Which of the crystals that contain selenium has the wanted refractive index

The target is a refractive index of 2.168, within 0.020. There are 12 crystals that contain selenium to choose from. Each is calculated in turn with r2SCAN in the unnamed plane-wave code. The band gap of every candidate is known from earlier calculations. We list them below.

```
candidate       structure  band gap (eV)
ZnBe3SeS3             R3m           2.02
TaCu3Se3S             R3m           1.82
GeSnSe4               I-4           1.86
NaYSeS                 Cm           2.47
BeSe          zinc blende           3.12
ZnGa2Se4              I-4           2.04
Mg2TeSe             I-42d           3.01
GaSe                 Pnnm           1.51
Zn2AlAgSe3S            Cm           1.84
LaScSe3              Pnma           1.64
Zn3Be3Te4Se2           P1           2.35
Zn3CdSeS3              Cm           2.08
```

For crystals that contain selenium, earlier results link the band gap and the refractive index. A larger band gap mostly means a lower refractive index. The choice of candidates follows this rule.

GeSnSe4 is the first candidate. It gives 2.531.

This is too high, so the next candidate has a larger band gap: NaYSeS, with 2.47 eV. It gives 2.247.

The result is above the target. The next choice is Mg2TeSe, with a larger band gap of 3.01 eV. It gives 2.160.

The result is close enough to the target of 2.168. This crystal is the answer, found after three runs.